### Finding the strain along [110] under uniaxial stress at which LiMg6GaO8 (P4/mmm) reaches a target uniaxial stress

The aim of this numerical experiment is to find the strain along [110] under uniaxial stress at which the uniaxial stress of LiMg6GaO8 (P4/mmm) reaches 2.6 GPa, within 0.5 GPa, using PBE calculations in VASP. Only the settings -2, -1, +1 and +2 % are admissible in the runs, which means that the search proceeds over these values alone.

A first calculation at +2 % gives a value of 5.1 GPa. As the current result is too high and more stretching needs more tensile stress, the search continues on the side this indicates, with -1 %. That run gives -2.8 GPa. Drawing a straight line through the two most recent results, we estimate that the target is reached near +1.1 %. We therefore run at +1 %, the closest available setting, and obtain 2.6 GPa. With this value inside the tolerance, the search is complete after three runs.